The aim was to find the biaxial strain in the (111) plane at which the strain normal to the plane of Cs3Rb (Fm-3m) reached 0.9 %, within 0.1 %. This was determined by calculations with PBEsol in ABINIT 10.8.3. No settings other than -2, -1, +1 and +2 % could be used for the runs.

A first calculation was carried out at -1 % and gave 0.4 %.

The current value was too low, and because a crystal that is stretched in a plane usually gets thinner across it, the search turned to the side this implied. At -2 % the result was 0.9 %.

The value was within the tolerance, so the search concluded after two runs.